The biaxial strain in the (001) plane at which CoNi2PtSi4 (Pm) attains a density of 8.151 g/cm³, within 0.020 g/cm³, is sought through calculations with r2SCAN in VASP 6.6.1. Values exist only at -2, -1, 0, +1 and +2 %, with no intermediate settings.

A first calculation at -1 % yields 8.068 g/cm³. The result is too low, and because stretching a crystal usually lowers its density, the correction points toward -2 %. The run there gives 8.160 g/cm³.

This meets the target within the tolerance and concludes the search. The exact target of 8.151 g/cm³ corresponds, by interpolation, to about -1.90 %.